# Which of the crystals of three elements has the volume per atom we want

Which of these 10 crystals of three elements has a volume per atom of 24.467 Å³, within 0.800 Å³? We find out by running optB88-vdW in SIESTA 5.4.2 on one candidate at a time. We already know the mean atomic mass of every candidate, so we list it here:

| candidate | structure | mean atomic mass (u) |
|---|---|---|
| Pb4Se3S | Pm-3m | 137.2 |
| PtReS4 | P2/m | 84.9 |
| Al3InSb4 | P-43m | 85.4 |
| NbGaO4 | P-4m2 | 37.8 |
| MgHgI4 | P-4m2 | 122.1 |
| LiBiCl4 | C2/m | 59.6 |
| NiPdSi2 | Pmmn | 55.3 |
| InBN2 | P-6m2 | 38.4 |
| Pt2SiGe | P2_1/m | 122.7 |
| In4SbAs3 | P3m1 | 100.7 |

Earlier results for crystals of three elements show that those with a higher mean atomic mass mostly have a larger volume per atom. We use that to pick which candidate to try.

We begin with Al3InSb4 and get 31.870 Å³.

Too high. We move to a lower mean atomic mass and take LiBiCl4, whose mean atomic mass is 59.6 u. It gives 25.024 Å³.

That matches what we want, so this crystal is our answer.